Which pressure brings the lattice parameter c of WGeO5 (I4mm) to 8.517 Å, within 0.020 Å? Calculations with PBE in VASP can answer this. It should be said that the calculations are restricted to 0, 2, 4 and 8 GPa.

At 4 GPa, the calculation gives 8.708 Å. Because pressure usually shortens the lattice parameters, and the current value is too high, the appropriate next step is 8 GPa. The run there gives 8.521 Å. With the result inside the tolerance, the search stops at this point.